Among 14 crystals that contain sodium, one with a density of states near the Fermi level of 0.40 states/eV per atom, within 0.02 states/eV per atom, was sought. Each candidate was calculated in turn with WC in FLEUR. The crystal structures had been relaxed with PBEsol before these calculations. The following table lists the mean atomic mass of each candidate, which was known before any calculation.

```
candidate            mean atomic mass (u)
NaNiTe2 (C2/c)                       84.2
Na2Mg5Sn3 (I4/mmm)                   52.4
NaCu2 (cubic Laves)                  50.0
Na2ScBiSb (P4/nmm)                   84.3
NaHg2 (cubic Laves)                 141.4
Na2OsBr6 (Fm-3m)                     79.5
Na6SeC (P-6m2)                       28.6
NaIn2 (I4/mmm)                       84.2
NaAu2Sb (Heusler)                   134.7
NaPb3 (Cu3Au type)                  161.1
Na2AgSn (F-43m)                      68.1
NaTl (Fd-3m)                        113.7
NaCd (Pmmn)                          67.7
NaZn2 (cubic Laves)                  51.2
```

Candidates were chosen using a trend seen in earlier results for crystals that contain sodium, where a higher mean atomic mass mostly came with a higher density of states near the Fermi level.

1. The search began with Na2ScBiSb, whose density of states near the Fermi level came out as 0.82 states/eV per atom.
2. The value exceeded the target, so the search moved to a lower mean atomic mass, taking Na6SeC (28.6 u). It gave 0.21 states/eV per atom.
3. From the last two results, a straight line pointed to a mean atomic mass of about 45.9 u. The remaining crystal closest to this was NaCu2, with 50.0 u. Its result was 0.28 states/eV per atom.
4. To raise the value, a higher mean atomic mass was needed. NaNiTe2, with a mean atomic mass of 84.2 u, came next and gave 0.72 states/eV per atom.
5. A straight line through the last two results put the target at a mean atomic mass of about 59.3 u. Of the crystals left, Na2Mg5Sn3 came nearest (52.4 u), and it gave 0.33 states/eV per atom.
6. The value fell short of the target, so the search moved to a higher mean atomic mass, taking Na2AgSn (68.1 u). It gave 0.39 states/eV per atom.

This was the crystal that had been looked for, and the search ended after six runs.